Using VASP 6.6.1 with PBEsol, the search determines the pressure at which the volume per atom of BaSrPb2S6 (I-42m) equals 26.96 Å³, within a tolerance of 0.10 Å³. No runs can be made between the listed settings, which are 0, 1, 2 and 3 GPa.

At 0 GPa, the starting point, the result is 27.93 Å³. The latest result is too high. The next setting is taken from the side indicated by the fact that pressure lowers the volume per atom, so the search proceeds to 1 GPa, where the value is 27.31 Å³. Drawing a straight line through the two most recent results puts the target near 1.6 GPa, so the next run uses the closest available setting, 2 GPa, and obtains 26.76 Å³. Between 1 GPa and 2 GPa, two neighbouring settings, the result crosses the target of 26.96 Å³, although neither run lands within the tolerance. The workflow reports 2 GPa as the closest, with 26.76 Å³, and notes that interpolating linearly between the two results gives about 1.6 GPa.